## Locating the pressure at which Rh (fcc) attains a given density

For Rh (fcc), the question is which pressure brings the density to 12.728 g/cm³, within 0.030 g/cm³. This is answered by calculations with PBE+SOC in SIESTA 5.4.2. Runs are limited to 0, 5, 10 and 15 GPa, and no intermediate settings are available.

We begin at 0 GPa, which gives 12.101 g/cm³.

Physically, pressure raises the density. As the value so far is too low, the next run was made with 10 GPa, which yields 12.552 g/cm³.

From the last two runs, a linear estimate puts the target at roughly 13.9 GPa. The run at 15 GPa, the nearest available setting, gives 12.748 g/cm³.

The result is within the tolerance of the target value, so no further runs are needed.